Biaxial strain in the (100) plane needed for AlIn3Sb2As2 (C2) to reach a target strain normal to the plane

Calculations with PBEsol in GPAW were run to find the biaxial strain in the (100) plane that brought the strain normal to the plane of AlIn3Sb2As2 (C2) to -1.82 % within 0.20 %. The available runs covered -1.6, -0.8, +0.8 and +1.6 %, and nothing in between or beyond.

Run one was done at -0.8 % and gave 0.88 %.

It was known that a crystal that is stretched in a plane usually gets thinner across it. As the current value was too high, the search moved to +1.6 %, which gave -1.74 %. The tolerance was met, and the search ended here.